We sought the biaxial strain in the (001) plane at which the band gap of AlGa5As6 (C222) reaches 1.14 eV, within 0.02 eV. The band gap was calculated with HSE06@PBE in GPAW. The structures used here had been relaxed with PBE. Only -2, -1, 0, +1 and +2 % are available as settings for the runs.

We started at 0 %. This gives 1.03 eV.

The value is too low, and one run does not show which way to go. A run at -2 % gives 1.13 eV.

This is within the tolerance, and the search ends.